Among 12 crystals of three elements, a crystal with a mean nearest-neighbour distance of 2.94 Å within 0.02 Å is sought. The mean nearest-neighbour distance is calculated for one candidate at a time, with r2SCAN+D3(BJ) in VASP 6.6.1.

For every candidate, the mean atomic mass is available in advance, as listed here.

| candidate | structure | mean atomic mass (u) |
|---|---|---|
| Bi2Sb2Se3 | R-3m | 128.3 |
| HfTiSe4 | P2/m | 90.4 |
| Sb2TeSe2 | C2/m | 105.8 |
| GaAlP2 | Cm | 39.7 |
| Ga8P3N5 | P3m1 | 45.0 |
| AgBiS2 | R3m | 95.2 |
| Bi2TeSe2 | C2/m | 140.7 |
| W4Te7Se | Pm | 142.3 |
| Ca4CI4 | I4/mmm | 75.5 |
| BiSbS4 | P1 | 76.5 |
| NbSnTe4 | C2/m | 120.3 |
| SrPbCl4 | P4/nmm | 72.8 |

Earlier results for crystals of three elements show that those with a higher mean atomic mass mostly have a larger mean nearest-neighbour distance. For crystals of three elements, this is used to guide the choice. The search starts with SrPbCl4, which gives 2.82 Å. With the result too low, HfTiSe4 is calculated next, as its mean atomic mass of 90.4 u is higher. The value obtained is 2.58 Å. A step away from the target is seen for HfTiSe4, against the rule of thumb. The mean atomic mass is thus not all that matters. The search is resumed. A higher mean atomic mass is sought because the last value is too low. The candidate Bi2TeSe2 (140.7 u) is taken and gives 2.93 Å. This is the crystal that was looked for. The search is concluded after three runs.